## AgF (rock salt): finding the right biaxial strain in the (110) plane for a target in-plane stress

Task: tune the biaxial strain in the (110) plane until AgF (rock salt) has an in-plane stress of -0.191 GPa, within 0.030 GPa. All runs are AM05 in VASP 6.6.1. The available settings are limited to -1, -0.5, +0.5 and +1 %, and the answer must be sought among these.

First run at +1 %: -0.348 GPa.

First run was at the edge of the available settings, and the value fell short. That leaves only settings on one side to try. Running -0.5 % next: 0.142 GPa.

The linear estimate says about +0.52 %. We ran the nearest available setting, +0.5 %, and got -0.177 GPa.

This falls within the tolerance of the target, and the search ends after three runs.

Here are all the runs from above, in the order they were made:

<table>
<tr><th>strain (%)</th><th>in-plane stress (GPa)</th></tr>
<tr><td>1</td><td>-0.348</td></tr>
<tr><td>-0.5</td><td>0.142</td></tr>
<tr><td>0.5</td><td>-0.177</td></tr>
</table>